Target: a minimum direct gap of 1.560 eV, within 0.060 eV, among 9 crystals that contain selenium. Candidates are calculated one at a time with PBE in Elk. Before these calculations, all structures had been relaxed with PBE+D3(BJ). Known mean atomic mass for all candidates:

```
candidate,mean atomic mass (u)
MoSeS (P-3m1),69.0
WSe2 (P6_3/mmc),113.9
WSeS (P-6m2),98.3
Bi2Se3 (R-3m),131.0
InSe (R3m),96.9
Al4Se3S (P3m1),47.1
Sn2Se3S (Pm),84.4
Sc2TeSe2 (R3m),75.1
WSeS (R3m),98.3
```

The choice relies on earlier results for crystals that contain selenium: where the mean atomic mass is higher, the minimum direct gap is mostly smaller. First candidate: WSeS (R3m). Its minimum direct gap is 1.812 eV. A candidate with a higher mean atomic mass should bring the value down. The next one is WSe2, whose mean atomic mass is 113.9 u, and it gives 1.563 eV. This crystal matches the target of 1.560 eV. The search ends after two runs.